Among 8 crystals of three elements, one is sought whose effective electron mass lies within 0.01 mₑ of 0.34 mₑ. The effective electron mass is obtained candidate by candidate from PBEsol calculations in VASP.

Values of the band gap from earlier calculations are given for each candidate in the table below.

```
candidate,structure,band gap (eV)
YGaO3,cubic perovskite,2.73
LaScS3,Pnma,1.58
SrBrCl,Cmmm,4.76
LaScO3,P-6m2,1.47
Zn3TeN4,Pmn2_1,0.37
Al2AsP,Ima2,1.13
Li8Se3O,Pm-3m,2.33
Ca4I5Br3,Cm,3.46
```

Earlier results for crystals of three elements show that those with a larger band gap mostly have a larger effective electron mass. This guides the choice of candidate.

Starting with LaScS3, one obtains 0.85 mₑ. The value lies above the target, so Al2AsP, whose band gap of 1.13 eV is smaller, is calculated next, giving 0.29 mₑ. The straight line through the two most recent results meets the target at a band gap of about 1.17 eV. Nearest of the rest is LaScO3, at 1.47 eV, with a result of 0.52 mₑ. The band gap of the wanted crystal should lie between 1.13 eV and 1.47 eV, on the evidence of the results so far and the rule behind the search. No untried candidate is to be found there, so the search stopped after three runs. The nearest result was 0.29 mₑ, for Al2AsP.